### Search for a target Young's modulus among crystals of space group Cm

Which of 13 crystals of space group Cm has a Young's modulus of 42.50 GPa, within 2.00 GPa? The Young's modulus is calculated with Stillinger-Weber in LAMMPS 22 Jul 2025, one candidate at a time. Earlier calculations give the volume per atom for every candidate, as shown in the following table.

| candidate | volume per atom (Å³) |
|---|---|
| Zn3Cd5Te2Se2S4 | 25.715 |
| CdHg2Se3 | 27.998 |
| Zn2Cd9HgS12 | 23.974 |
| ZnCd4Te5 | 32.779 |
| Hg7Te5Se2 | 32.028 |
| Cd6Te4SeS | 31.220 |
| Zn3Cd2Se2S3 | 22.988 |
| Cd3Hg3SeS5 | 25.452 |
| CdHg2S3 | 25.032 |
| Cd6Te2SeS3 | 28.126 |
| Hg5SeS4 | 25.695 |
| Zn2Cd2HgSeS4 | 23.456 |
| CdHg2Te3 | 33.793 |

For crystals of space group Cm, earlier results indicate that the Young's modulus is mostly lower where the volume per atom is larger. The choice of candidates follows this.

We start with Cd3Hg3SeS5, which gives 79.23 GPa. The value is too high, so we turn to ZnCd4Te5, whose volume per atom is larger at 32.779 Å³. Its result is 52.34 GPa. Being above the target, this calls for a larger volume per atom. CdHg2Te3, at 33.793 Å³, gives 42.99 GPa. This result lies within the tolerance, so this crystal is the one looked for.